To find where the transverse strain of Ti3VC2N2 (R-3m) comes to 0.37 %, within 0.05 %, we vary the strain along [0001] under uniaxial stress and calculate each setting with PET-OMAD-S in UPET. We can compute the crystal only at -1.6, -0.8, +0.8 and +1.6 %.

At +0.8 %, the calculation returns -0.22 %. So far the result is too low, and physics points the way: a crystal that is stretched in one direction usually shrinks across it. The search therefore tries -1.6 % and obtains 0.46 %. The target lies between the results at -1.6 % and +0.8 %, so we try -0.8 % in between. It gives 0.23 %. The target of 0.37 % falls in the gap between neighbouring settings -1.6 % and -0.8 %, and both results miss it by more than the tolerance. The search therefore settles on the nearer one, -1.6 %, with 0.46 %, and notes that a straight line between the two results meets the target at about -1.29 %.